**Finding the biaxial strain in the (001) plane that sets the volume per atom of AlIr (CsCl type)**

Question: at which biaxial strain in the (001) plane does the volume per atom of AlIr (CsCl type) reach 13.512 Å³, within 0.005 Å³? We answer this with optB86b-vdW calculations in VASP 6.6.1. Runs can be done at -1.5, -1, -0.5 and 0 % and nowhere else. Any answer has to come from one of these settings.

Starting point: 0 %. This gives 13.580 Å³. The last result is too high. The relevant physics is that stretching a crystal usually gives it more volume. -1 % lies on the side this suggests. Its result is 13.512 Å³. This matches 13.512 Å³ within the tolerance. No further runs are needed.